### Hunting through crystals of space group P3m1 that contain nitrogen for a target formation energy

Using PBEsol in VASP 6.6.1, I searched 12 crystals of space group P3m1 that contain nitrogen for a formation energy of -0.3077 eV/atom, within 0.0500 eV/atom, one calculation at a time. Here is the volume per atom of each candidate, as found in earlier calculations.

| candidate | volume per atom (Å³) |
|---|---|
| Al3SbPN | 18.9 |
| Ga3SbPN | 19.6 |
| EuSiN2 | 13.5 |
| In3P2N | 21.9 |
| TaNb2N3 | 12.8 |
| ZrHfCN | 12.1 |
| ZrHfWN3 | 11.0 |
| CrWMoN3 | 9.4 |
| Sc3In4BN8 | 13.9 |
| InTlSbN | 23.1 |
| Y2Sc3InN6 | 12.4 |
| CdSiN2 | 12.1 |

For crystals of space group P3m1 that contain nitrogen, earlier results show a clear tendency: a larger volume per atom mostly comes with a higher formation energy. I let this guide the choice.

The first candidate is EuSiN2, and its formation energy comes out as -0.8093 eV/atom. The value is too low, so the next candidate has a larger volume per atom: Al3SbPN, at 18.9 Å³, giving -0.2835 eV/atom. This crystal fits the target of -0.3077 eV/atom, and I stopped there after two runs.